We want the shear strain between [110] and [001] that brings the mean nearest-neighbour distance of Ge (diamond) to 2.4370 Å, allowing 0.0010 Å either way. Calculations with r2SCAN in VASP settle this. The settings we can compute are limited to 0, +1.2, +2.4 and +3.6 %.

We start at +1.2 %, which gives 2.4503 Å. That is too high, and one run does not tell us which way to go, so we try a second run at +2.4 %. It gives 2.4437 Å. A linear estimate based on the last two runs gives about +3.6 %. The closest available choice is +3.6 %, which yields 2.4372 Å. This meets the target of 2.4370 Å within the tolerance, so no further runs are needed.